This section searches 15 point defects in crystals that contain arsenic for one whose change in volume per atom equals −1.7 %, allowing a deviation of 0.2 %. Each candidate is calculated separately in GPAW with PBEsol. For each candidate, the distance to the site's neighbours has been determined in previous calculations, as summarised in the table below.

| candidate | crystal structure | defect | mean distance to neighbours (Å) |
|---|---|---|---|
| MoAs | P6_3/mmc | 25% P | 2.44 |
| Li2Fe2AsP | P4mm | 12.5% Mg | 2.76 |
| AlIn5As3P3 | P3m1 | Mg-doped, cell of 36 atoms | 2.52 |
| Ga2CuAsS2 | I-4m2 | In-doped, cell of 30 atoms | 2.53 |
| Al5As3P2 | I-4m2 | Sn-doped, cell of 30 atoms | 2.62 |
| AlGa2InAs4 | Pm | Hg-doped, cell of 32 atoms | 2.61 |
| Al3GaIn3As7 | R3m | S-doped, cell of 42 atoms | 2.51 |
| Al3In3AsP5 | P3m1 | Sn-doped, cell of 48 atoms | 2.58 |
| AlBAs2 | Cm | Hg-doped, cell of 32 atoms | 2.59 |
| CdAs2O6 | P-31m | Si-doped, cell of 27 atoms | 1.80 |
| Ga3InAs4 | Amm2 | Al-doped, cell of 32 atoms | 2.47 |
| InAs | zinc blende | 6.25% Mn | 2.43 |
| YAs | rock salt | Sb-doped, cell of 32 atoms | 2.96 |
| Al4SbAs3 | P-43m | P-doped, cell of 32 atoms | 2.39 |
| GaIn2Sb2As | P3m1 | 25% Pb | 2.94 |

The choice of candidates draws on earlier results for point defects in crystals that contain arsenic, which indicate that a larger distance to the site's neighbours mostly goes together with a larger change in volume per atom.

The search begins with P-doped Al4SbAs3, for which the calculation gives −2.3 %.

The result is below the target, which points to a crystal with a larger distance to the site's neighbours. For Al-doped Ga3InAs4, with a distance to the site's neighbours of 2.47 Å, the value obtained is −0.1 %.

Drawing a straight line through the two most recent results, the target corresponds to a distance to the site's neighbours of roughly 2.41 Å. Among the candidates left, InAs with 6.25% Mn, with 2.43 Å, lies closest, and its calculation gives −1.7 %.

The result matches the target of −1.7 % within the tolerance, so this crystal is identified as the one sought.